Goal: an in-plane stress of 1.46 GPa (tolerance 0.30 GPa) for WMoSe2S2 (Cm), by adjusting the biaxial strain in the (100) plane. Method: PBE+D3(BJ) in GPAW 26.7.0. I can only run calculations at the following settings: -1, -0.5, +0.5 and +1 %.

I began with a run at −1 %, which gave −2.67 GPa.

The last value was too low. Because more stretching needs more tensile stress, I chose +0.5 % for the next run, and it gave 1.26 GPa.

The result lies within the tolerance of the target, so no further runs are needed.